### Selection from films that contain sulfur by electron affinity

We search 12 films that contain sulfur for one with an electron affinity of 2.359 eV to within 0.100 eV, computing each candidate in turn with r2SCAN in GPAW.

The candidates and their mean nearest-neighbour distance, as obtained in earlier calculations, are:

| candidate | crystal structure | film | mean nearest-neighbour distance (Å) |
|---|---|---|---|
| CdS(10-10) | NiAs type | 13.2 Å | 2.69 |
| ZnS(001) | P4_2/mnm | 7.6 Å | 2.25 |
| CdHgTeS(11-20) | P3m1 | 6.6 Å | 2.56 |
| Na4SeS(101) | P4/mmm | 7.7 Å | 2.83 |
| TlBS3(010) | P2_1/c | 11.8 Å | 2.16 |
| BaS(001) | rock salt | 12.9 Å | 3.15 |
| Rb2S(111) | antifluorite | 18.1 Å | 3.36 |
| MgS(10-10) | wurtzite | 3.5 Å | 2.36 |
| Li2S(11-20) | P6_3/mmc | 7.8 Å | 2.31 |
| BaSnS2(010) | P2_1/c | 12.5 Å | 2.69 |
| AlGaS3(001) | C2/m | 20.3 Å | 2.28 |
| ZnGa2S4(101) | I-42m | 18.6 Å | 2.27 |

Prior data on films that contain sulfur link a larger mean nearest-neighbour distance with a smaller electron affinity in most cases. This relation directs the search.

The first candidate is ZnS(001), with an electron affinity of 3.272 eV. This is too high, so a crystal with a larger mean nearest-neighbour distance follows: MgS(10-10), with 2.36 Å. It gives 2.375 eV. After two runs, this crystal is identified as the one sought.